# Screening crystals of space group Cm by minimum optical phonon frequency

The aim is to find which of 9 crystals of space group Cm has a minimum optical phonon frequency of 89.71 cm⁻¹ to within 2.00 cm⁻¹. Candidates are taken one at a time and calculated with PBEsol in GPAW. The table below gives the mean nearest-neighbour distance for each candidate, taken from earlier calculations.

```json
[
  {"candidate": "Ga5SbAs4", "mean nearest-neighbour distance (Å)": 2.478},
  {"candidate": "Si3GeSnC3", "mean nearest-neighbour distance (Å)": 1.999},
  {"candidate": "AlCuAg2", "mean nearest-neighbour distance (Å)": 2.606},
  {"candidate": "AlGa5As6", "mean nearest-neighbour distance (Å)": 2.462},
  {"candidate": "Al4AsP3", "mean nearest-neighbour distance (Å)": 2.381},
  {"candidate": "In6AsP5", "mean nearest-neighbour distance (Å)": 2.547},
  {"candidate": "Cu2HgSiTe3S", "mean nearest-neighbour distance (Å)": 2.404},
  {"candidate": "Si7Ge", "mean nearest-neighbour distance (Å)": 2.358},
  {"candidate": "AlGa3SbAs3", "mean nearest-neighbour distance (Å)": 2.481}
]
```

In crystals of space group Cm, as earlier results show, the minimum optical phonon frequency mostly decreases as the mean nearest-neighbour distance becomes larger. This served as our guide in the search.

The first candidate is AlCuAg2, and its minimum optical phonon frequency comes out as 66.99 cm⁻¹. The last result falls short, so we go to AlGa3SbAs3, where the mean nearest-neighbour distance is smaller (2.481 Å). The calculation gives 50.48 cm⁻¹. Against expectation, AlGa3SbAs3 took us further from the target. The mean nearest-neighbour distance is clearly not the only factor, so we keep searching. To bring the value up, we take Si7Ge, which has a smaller mean nearest-neighbour distance (2.358 Å). This gives 89.41 cm⁻¹. That matches the target of 89.71 cm⁻¹, and the search stops after three runs.